The question is at which pressure the change in volume per atom of Ti2GeC (P6_3/mmc) reaches −3.2 %, within 0.2 %. Calculations with r2SCAN in the unnamed code answer it. Runs are possible only at the following settings: 3, 6, 9 and 12 GPa.

The first setting is 9 GPa. It yields −4.8 %.

The result lies below the target. The direction of change is not yet known. A second run follows at 6 GPa. It gives −3.3 %. This matches the target of −3.2 % closely enough. The search ends.